AlCo (CsCl type): transverse strain against strain along [001] under uniaxial stress

Which strain along [001] under uniaxial stress brings the transverse strain of AlCo (CsCl type) to −0.450 %? We accept results within 0.060 %. Each run is done with the unnamed code at the r2SCAN level. Only the settings -2, -1, +1 and +2 % are available for runs.

We start at −1 %. The result is 0.261 %. The last result is too high. The relevant physics is that a crystal that is stretched in one direction usually shrinks across it. +2 % lies on the side this suggests. Its result is −0.556 %. The results at −1 % and +2 % bracket the target. We try +1 %, which lies in between. The result is −0.273 %. The search ends without a match. The target, −0.450 %, falls between the results for the neighbouring settings +1 % and +2 %. Both miss it by more than the tolerance. +2 % comes closest, at −0.556 %. Interpolating linearly gives about +1.6 %.